### Reaching a target density in W3Mo3B2P2 (Amm2) by varying the biaxial strain in the (001) plane

At which biaxial strain in the (001) plane does the density of W3Mo3B2P2 (Amm2) come to 12.569 g/cm³, within 0.030 g/cm³? This is determined here by calculations with LDA, carried out in GPAW 26.7.0. Runs can be performed at -2, -1, 0, +1 and +2 %, and at no settings in between.

At +1 %, the first calculation gives a value of 12.221 g/cm³. At this point the result is too low. It is known that stretching a crystal usually lowers its density. This points the search toward 0 %, where the value is 12.372 g/cm³. A linear estimate from the last two results places the target near -1.3 %, so the next run is at -1 %, the closest available setting. It yields 12.518 g/cm³. Moving on in the same direction, the next run at -2 % yields 12.649 g/cm³, as the previous step was not large enough. Both neighbouring settings, -2 % and -1 %, miss the tolerance, although the target of 12.569 g/cm³ lies between their results. The search therefore reports -1 % as the closest, with 12.518 g/cm³. Interpolating linearly between the two results gives an estimate of about -1.4 %.